# Finding the share of In replaced by Al that gives In2AsP (P-4m2) a chosen volume per atom

Our question concerns In2AsP (P-4m2): which share of In replaced by Al yields a volume per atom of 26.155 Å³ within 0.300 Å³? We proceed by running PBE calculations in VASP 6.6.1. Since calculations could be done at 0, 25, 50, 75 and 100 % only, the question must be answered among these values.

We begin at 75 % and obtain 23.413 Å³. This is too low, and a single run does not tell us which way to move, so a second run is made at 25 %. It gives 26.321 Å³. We have thus reached 26.155 Å³ within the tolerance, and the search finishes here.